## Finding the strain along [0001] under uniaxial stress that gives Mg2Cd2HgS5 (R3m) a wanted mean nearest-neighbour distance

At which strain along [0001] under uniaxial stress does the mean nearest-neighbour distance of Mg2Cd2HgS5 (R3m) reach 2.4797 Å, within 0.0005 Å? This is answered with PET-MAD-S 1.6+D3(BJ) calculations in UPET. Only the following settings can be run: -2.25, -1.5, -0.75 and 0 %.

At −2.25 % the result is 2.4736 Å. So far the result is too low. From physics we know that stretching a crystal usually moves its atoms apart. Following that, the next run is at −1.5 %, which gives 2.4765 Å. Drawing a straight line through the last two points puts the target near −0.67 %. We run at −0.75 %, the closest setting, and get 2.4796 Å. That is close enough to the target 2.4797 Å, and the search ends after three runs.